**Finding the biaxial strain in the (0001) plane that gives ZnO (wurtzite) the wanted volume per atom**

I want to find the biaxial strain in the (0001) plane at which ZnO (wurtzite) has a volume per atom of 12.022 Å³, to within 0.020 Å³. The runs use Tersoff in LAMMPS 22 Jul 2025. For reference, the settings that can be run are -1, 0, +1 and +2 %. Values in between cannot be computed directly.

First run: at 0 %, the value is 11.792 Å³. The value so far is too low. Since stretching a crystal usually gives it more volume, the next run moves to +2 %, which gives 12.035 Å³. That is close enough to the target of 12.022 Å³, and the search stops after two runs. Interpolated between the runs, 12.022 Å³ exactly corresponds to roughly +1.89 %.